### Search among crystals of three elements for a target effective electron mass

Target: an effective electron mass of 0.352 mₑ, within 0.030 mₑ. Candidates: 13 crystals of three elements. Each is calculated in turn with PBE+D3(BJ) in GPAW. The geometries come from a prior relaxation with PBE. The minimum direct gap of each candidate is known from earlier calculations. The values are listed below.

```
candidate	minimum direct gap (eV)
MgSiO3 (R32)	5.1
Mg3HgS4 (P3m1)	1.3
SrBrF (P4/nmm)	5.0
Cs2PbCl6 (Fm-3m)	1.4
Zn4Te3Se (P3m1)	0.6
Li3PS4 (I-42m)	2.8
Na2SO (P31m)	1.6
AlGa3Se6 (Cm)	0.7
SnSiO4 (C2)	2.9
MgZn5O6 (R3)	1.1
Au2BrCl (I4_1md)	2.0
Mg3ZnO4 (Cmmm)	3.2
Ga5As4P (I-4)	0.5
```

Earlier results for crystals of three elements show a trend. Those with a larger minimum direct gap mostly have a larger effective electron mass. This guides the choice of candidates.

1. The search starts with Mg3ZnO4. The calculated effective electron mass is 0.299 mₑ.
2. The last result is too low. A crystal with a larger minimum direct gap is next. This is SrBrF, with a minimum direct gap of 5.0 eV. It gives 0.332 mₑ.

This crystal matches the target of 0.352 mₑ. The search is complete after two runs.